Which of these 11 crystals that contain selenium has a band gap of 0.384 eV, within 0.040 eV? We calculate the band gap one candidate at a time with PBEsol in VASP 6.6.1.

Here is the formation energy of every candidate, as found in earlier calculations.

| candidate | structure | formation energy (eV/atom) |
|---|---|---|
| Ge3Sn2Se5 | C2/m | -0.310 |
| Cd5Te4Se | I-4m2 | -0.407 |
| MgCd3Se3S | R3m | -0.732 |
| Ge5Te4Se | R3m | 0.054 |
| Zn4Te3Se | P-43m | -0.451 |
| AlInAg2Se4 | I-4 | -0.471 |
| ZnSn2SeS2 | Imm2 | -0.338 |
| WAsSe4 | I4_1/a | 0.052 |
| ZnSnSe2 | P4/mmm | -0.350 |
| CsKSe | half-Heusler | -1.057 |
| GaAuHg2Se3S | Cm | -0.254 |

Earlier results for crystals that contain selenium show that those with a higher formation energy mostly have a smaller band gap. We use this to guide the choice.

1. We began with CsKSe, whose band gap comes out at 1.834 eV.
2. That is too high, so we moved to a crystal with a higher formation energy: GaAuHg2Se3S, at -0.254 eV/atom. It gives 0.000 eV.
3. A straight line through the last two results puts the target at a formation energy of about -0.422 eV/atom. Of the candidates left, Cd5Te4Se comes closest, with -0.407 eV/atom, and it gives 0.526 eV.
4. From the last two points, a straight line suggests a formation energy of about -0.366 eV/atom. We picked ZnSnSe2, the closest remaining candidate at -0.350 eV/atom, and got 0.000 eV.

After four runs, we have not found the crystal we were looking for. The results and the search rule point to a formation energy between -0.407 eV/atom and -0.350 eV/atom, aiming at 0.384 eV, yet no candidate left to try has a value there. Of everything computed, Cd5Te4Se came closest with 0.526 eV.